Tuning the volume per atom of LaAlO3 (cubic perovskite) by strain along [111] under uniaxial stress

The task is to locate the strain along [111] under uniaxial stress at which LaAlO3 (cubic perovskite) reaches a volume per atom of 10.62 Å³, with a tolerance of 0.02 Å³. Calculations were done with PBEsol in VASP. Runs are available only at -3, -1.5, 0, +1.5 and +3 %.

Run 1 was made at 0 % and gave 10.73 Å³. At this stage the value is too high. Given that stretching a crystal usually gives it more volume, -3 % is the setting to try. It returns 10.53 Å³. A straight line through the last two runs reaches the target at about -1.7 %. The nearest available setting is -1.5 %, which gives 10.63 Å³. That is within tolerance of the target, so the search stops here.